## Crystals that contain bromine: selection by band gap

Which of 11 crystals that contain bromine has a band gap of 2.255 eV, within 0.100 eV? The band gap is calculated with PBE+D3 in SIESTA, one candidate at a time. Earlier calculations give the formation energy of each candidate, listed below.

| candidate | structure | formation energy (eV/atom) |
|---|---|---|
| K4Pb2P2BrCl | Immm | -0.7264 |
| NaAgBrCl | R3m | -1.2423 |
| MgHgBr4 | P-4m2 | -1.1731 |
| CdBiBrO2 | P2_1/m | -1.2034 |
| LiAuIBr | P3m1 | -0.8503 |
| CuAuIBr | P3m1 | -0.2061 |
| AgAuIBr | P3m1 | -0.2636 |
| Cs2SnPbBr5Cl | Amm2 | -1.7752 |
| Bi2IBr | Cm | -0.7031 |
| Mg8As4Br3Cl | R-3m | -1.0142 |
| CdIBr | P3m1 | -0.9997 |

Within crystals that contain bromine, earlier data show that crystals with a higher formation energy mostly have a smaller band gap. This is used to direct the search.

Starting with CuAuIBr, the result is 0.000 eV. This is too low, so a crystal with a lower formation energy is taken next: MgHgBr4, whose formation energy is -1.1731 eV/atom. It gives 2.210 eV. This matches the target of 2.255 eV within the tolerance, so the search is complete.